**Matching a target formation energy in AlGa3In2N6 (Cm) by varying the share of Ga replaced by Sc**

The task is set for AlGa3In2N6 (Cm). At which share of Ga replaced by Sc does its formation energy come to −0.3867 eV/atom, within 0.0300 eV/atom? Calculations with PBE in CP2K are used to answer this. Calculations can be carried out at 0, 33.3, 66.7 and 100 %, and at no other settings.

First, 100 % is tried. It gives −1.0083 eV/atom. Too low a value was returned by the first run. That run had been made at an extreme setting. For this reason the remaining candidates all lie on one side, and 33.3 % is taken next. The result is −0.5706 eV/atom. From a linear estimate, the target is expected near 5 %. So 0 % is used, as the closest setting. The result is −0.3794 eV/atom. This is within the tolerance, and the search ends.